Screening crystals of space group P3m1 for a target elastic constant C13

Here we search for an elastic constant C13 of 104 GPa, within 5 GPa, among 11 crystals of space group P3m1. Candidates are calculated one at a time with PET-OMat-S in UPET. The following table shows the volume per atom for all candidates, known from earlier calculations.

```
candidate     volume per atom (Å³)
Al2BiP                       26.59
MgCdTe2                      35.42
Ni5Pd3Si2Ge2                 13.06
Zn8Te3Se4S                   25.39
TaVC2                        12.59
VSnPbC                       21.36
Ni3Pt2Si3Ge2                 15.51
TiTaNb4N6                    10.83
Al6SbP5                      22.19
Al6CoIr3                     15.35
AlGaIn2Sb4                   33.31
```

Among crystals of space group P3m1, earlier results show the elastic constant C13 mostly falling as the volume per atom rises: a larger volume per atom usually means a lower elastic constant C13. This guides the search.

For TiTaNb4N6, our first candidate, the calculation gives 232 GPa. The result is above the target. We therefore pick a crystal with a larger volume per atom, Al2BiP (26.59 Å³), and get 31 GPa. Drawing a straight line through the last two points, we expect the target at a volume per atom of about 20.87 Å³. We pick VSnPbC, whose volume per atom of 21.36 Å³ is nearest, and get 39 GPa. That is too low, so the next candidate should have a smaller volume per atom: TaVC2, with 12.59 Å³. It gives 138 GPa. Fitting a straight line through the last two results, the target lies near a volume per atom of 15.60 Å³. So we try Ni3Pt2Si3Ge2, with a volume per atom of 15.51 Å³, and obtain 103 GPa. This is within the tolerance, so this crystal is the one we were looking for.